Target: an electron affinity of 2.16 eV ± 0.10 eV. Candidates: 12 films with (001) faces. Method: PBEsol, SIESTA 5.4.2, one candidate per run. The table below lists the band gap of each candidate, taken from earlier calculations.

```
candidate,crystal structure,film,band gap (eV)
ZrO2(001),Pnma,9.7 Å,3.82
AgCl(001),rock salt,10.9 Å,1.21
SiGeSn(001),C2/m,"5.3 Å, H-capped",1.31
Ta2O5(001),C2/m,13.8 Å,1.95
NaF(001),rock salt,11.6 Å,6.07
ZrSiO4(001),I4_1/a,7.8 Å,4.09
NaBr(001),rock salt,14.8 Å,4.38
CsReO4(001),I4_1/amd,7.3 Å,4.26
PbF2(001),P4_12_12,10.0 Å,4.16
TiO2(001),C2/m,18.8 Å,2.53
ZnP2(001),P4_12_12,13.8 Å,1.49
TaAlO4(001),P2/c,9.8 Å,2.89
```

For films with (001) faces, previous results show that the electron affinity is mostly smaller where the band gap is larger. The next candidate is chosen with this in mind. Candidate 1: NaF(001). Result: 0.62 eV. The result falls short of the target. The next candidate therefore has a smaller band gap: ZrSiO4(001) (4.09 eV), which gives 3.31 eV. Linear estimate from the last two results: a band gap of about 4.94 eV. The closest candidate left is NaBr(001), at 4.38 eV, which gives 1.83 eV. Below target. Next: PbF2(001), smaller band gap (4.16 eV). Result: 2.16 eV. This crystal meets the target of 2.16 eV, which concludes the search after four runs.